# Finding the pressure at which CaSe (rock salt) reaches a given minimum direct gap

Runs with PBE0@PBE in GPAW 26.7.0 were made to find the pressure at which CaSe (rock salt) had a minimum direct gap of 4.670 eV, within 0.010 eV. The crystal structures had been relaxed with PBEsol before these calculations. Runs were possible only at the following settings: 0, 2, 4 and 6 GPa.

Starting at 0 GPa, the calculated value was 4.839 eV. A value that was too high came from the first run, which had used the setting at the end of the range. The search therefore continued with 4 GPa on the only side left, and this run gave 4.700 eV. The previous step moved in the right direction without reaching the target, so the search continued at 6 GPa, which gave 4.632 eV. The workflow stopped without success. Neither 4 GPa nor 6 GPa, adjacent among the available settings, gave a result within the tolerance, although the target of 4.670 eV lay between them. 4 GPa was the closer, giving 4.700 eV. A linear estimate put the matching setting at about 4.9 GPa.

The runs are tabulated below in the order in which they were performed.

| pressure (GPa) | minimum direct gap (eV) |
|---|---|
| 0 | 4.839 |
| 4 | 4.700 |
| 6 | 4.632 |